## Searching crystals that contain yttrium for a target basal-plane thermal expansion coefficient at 300 K

In this exercise, the basal-plane thermal expansion coefficient at 300 K of 15 crystals that contain yttrium is calculated one candidate at a time, using PBEsol in VASP, until one comes within 0.40 ×10⁻⁶/K of 11.83 ×10⁻⁶/K. Earlier calculations give the Debye temperature of each candidate, as listed in the table below.

| candidate | structure | elastic Debye temperature (K) |
|---|---|---|
| NaYS2 | R-3m | 365 |
| YScInN3 | P3m1 | 580 |
| YTlSe2 | R-3m | 215 |
| YPO4 | I4_1/amd | 564 |
| YTlTe2 | R-3m | 182 |
| YScAlN3 | P3m1 | 731 |
| YAu2 | I4/mmm | 220 |
| RbYO2 | R-3m | 410 |
| CsYS2 | R-3m | 278 |
| Y2O3 | P-3m1 | 426 |
| Y2AsPO8 | I-4m2 | 519 |
| NaYO2 | R-3m | 495 |
| YGa2 | P6/mmm | 370 |
| Y2ScInN4 | P4mm | 532 |
| YB2 | P6/mmm | 800 |

In earlier results for crystals that contain yttrium, crystals with a higher Debye temperature have usually had a smaller basal-plane thermal expansion coefficient at 300 K. The search makes use of this trend. Our first candidate, YB2, gives 5.14 ×10⁻⁶/K. The value lies below the target, and the next choice is therefore Y2O3, with a lower Debye temperature of 426 K. Its result is 9.39 ×10⁻⁶/K. A linear estimate from the last two results suggests a Debye temperature of about 211 K. Among those left, YTlSe2 is nearest, with 215 K. Its result is 13.70 ×10⁻⁶/K. From a straight line through the two most recent results, we need a Debye temperature of about 307 K. CsYS2, with 278 K, is the closest of the remaining candidates and gives 12.97 ×10⁻⁶/K. The last two results, joined by a straight line, point to a Debye temperature near 376 K. We therefore try YGa2 (370 K), the nearest remaining candidate, and obtain 11.62 ×10⁻⁶/K. That is within the tolerance, so the search ends here after five runs.